Screening crystals that contain nitrogen by minimum direct gap

The target is a minimum direct gap of 1.7 eV, with a tolerance of 0.2 eV, among 12 crystals that contain nitrogen. Each candidate is calculated separately with MS2 in VASP. The crystal structures were relaxed with PBE beforehand, and these calculations use those geometries.

The following list gives the mean atomic mass of each candidate, known in advance.

```
candidate          mean atomic mass (u)
Sc2AlN3 (P-3m1)                    26.5
Al7BN8 (P3m1)                      19.5
Ti3Si3N8 (Pm)                      24.3
Sc4Al2InN7 (I4mm)                  31.9
ScInN2 (P3m1)                      46.9
Si5GeN8 (Pm)                       23.2
HfAlN2F (P-6m2)                    50.5
MgGeN2 (Ima2)                      31.2
YSc2Al2N5 (R3m)                    30.3
AlB4N5 (R3m)                       14.0
Si3N4 (I-43d)                      20.0
GaAlN2 (P3m1)                      31.2
```

Among crystals that contain nitrogen, a higher mean atomic mass has mostly gone with a smaller minimum direct gap in earlier results, so the next candidate is chosen accordingly. The first candidate is MgGeN2, with a minimum direct gap of 0.2 eV. That is too low, so the next pick has a lower mean atomic mass: Si3N4, with 20.0 u. It gives 4.6 eV. Linearly, the last two results point to a mean atomic mass near 27.4 u. The next candidate is Sc2AlN3, whose mean atomic mass of 26.5 u is nearest, and it gives 2.2 eV. The straight line through the two most recent results crosses the target at a mean atomic mass of about 27.9 u. YSc2Al2N5, at 30.3 u, is the closest candidate left and gives 1.6 eV. The calculation for YSc2Al2N5 gives 1.6 eV, which meets the target of 1.7 eV after four runs.